The following runs, performed with PBEsol in VASP 6.6.1, seek the biaxial strain in the (001) plane that brings the density of Mn2Fe2CoNi3 (P4mm) to 9.197 g/cm³, with a tolerance of 0.020 g/cm³. Calculations are available only at the following settings: -1.5, 0, +1.5 and +3 %.

Starting at 0 %, the value obtained is 9.072 g/cm³. So far the result is too low. It is known that stretching a crystal usually lowers its density. The search therefore moves to -1.5 %, which yields 9.199 g/cm³. With this result inside the tolerance, the search is complete after two runs. By interpolation between the results, the setting for exactly 9.197 g/cm³ is estimated at about -1.48 %.